The search seeks, among 16 crystals that contain tellurium, one with an effective hole mass of 0.62 mₑ to within 0.02 mₑ, calculating each candidate in turn with PBE in FLEUR. Before these calculations, the structures were relaxed with PBEsol. From earlier calculations, the candidates have the following minimum direct gaps.

```
candidate   structure  minimum direct gap (eV)
LiSbTe2         P-3m1                      0.8
CaTe        rock salt                      2.6
NaBiTeSe         P3m1                      0.8
NaSbTeSe         P3m1                      0.4
MgCd2Te3         P3m1                      1.1
CdPbTe2           R3m                      1.4
MgHgTe2          P3m1                      0.3
Zn3TeS2          P3m1                      0.3
NaSbTe2          P3m1                      0.4
SnTeO4           Cmmm                      1.8
La2TeS2        I4/mmm                      1.2
K2TeBr3Cl3        R3m                      2.4
CaPbTe2          R-3m                      1.5
K2Ag2TeSe        P4mm                      0.6
BaLiTeF        P4/nmm                      2.7
In2CdTe4          I-4                      0.9
```

Candidates are selected according to a trend among crystals that contain tellurium: earlier results show that a larger minimum direct gap mostly goes with a larger effective hole mass.

1. Starting with CdPbTe2, the result is 0.46 mₑ.
2. To raise the result, SnTeO4, with a larger minimum direct gap of 1.8 eV, is calculated next: 0.61 mₑ.

The search ends here, as this crystal fulfils the requirement.